The task: find one of 16 crystals that contain rhodium whose density is 10.48 g/cm³, within 0.30 g/cm³. We calculate candidates one by one with r2SCAN in the unnamed code. The mean atomic mass needs no new calculation. The table shows it for each candidate.

| candidate | structure | mean atomic mass (u) |
|---|---|---|
| Hf2Al3Rh | R-3m | 90.1 |
| RhRu3 | Cu3Au type | 101.5 |
| Al2RhOs | Heusler | 86.8 |
| LaRhSi3 | I4mm | 65.2 |
| LaLuRh6B4 | P6/mmm | 81.2 |
| Na2LiRh3O6 | C2/m | 38.1 |
| RhRu5 | P-6m2 | 101.4 |
| Al3PtRhRu | P4mm | 80.0 |
| Pt3Rh | Cmmm | 172.0 |
| Al2CuRh | P3m1 | 55.1 |
| CuRh2 | I4/mmm | 89.8 |
| AlRh | R-3m | 64.9 |
| RhMo3 | Pm-3n | 97.7 |
| Rh2Ru | Immm | 102.3 |
| AlRh2Mo | P4/mmm | 82.2 |
| GaRh5P | P4/mmm | 87.9 |

The choice follows a trend from earlier results for crystals that contain rhodium: a higher mean atomic mass mostly comes with a higher density.

The first candidate is AlRh2Mo. Its density comes out as 9.85 g/cm³. We need a higher value, so we move to a higher mean atomic mass. GaRh5P has 87.9 u and gives 10.48 g/cm³. That matches the target of 10.48 g/cm³, and we stop here after two runs.